The task was to find, by calculation with PBEsol in VASP, the pressure at which SnS2 (Fd-3m) has an effective hole mass of 0.704 mₑ within 0.005 mₑ. Keep in mind that we can run it at 0, 1, 2 and 3 GPa, and at no other setting.

I started at 0 GPa, which gave 0.798 mₑ.

Next comes 2 GPa, with a result of 0.731 mₑ. The reason for this choice is that the first run, at an end of the available settings, gave a value that was too high, which leaves only one side open.

Drawing a straight line through the last two results puts the target at roughly 2.8 GPa. The closest setting I could use was 3 GPa, and it gave 0.706 mₑ.

That meets the target within the tolerance, so there was no need to go further. In all, the search used three runs.